### Finding the right thickness of a film with (100) faces for a chosen band gap in LiZnPS4 (I-4)

At which thickness of a film with (100) faces does the band gap of LiZnPS4 (I-4) reach 2.51 eV, within 0.01 eV? Calculations with PBEsol in Quantum ESPRESSO can answer this. Runs were possible at a fixed set of settings only. These were 5.7, 8.6, 11.4 and 14.3 Å.

At 5.7 Å, the calculation gives 2.65 eV. The first run sat at one end of the range of settings, and its value was too high. That leaves only settings on one side. The next run uses 8.6 Å. It gives 2.61 eV. The value moved toward the target but stopped short. The next run, at 14.3 Å, gives 2.51 eV. The value is within the tolerance. No further runs are needed.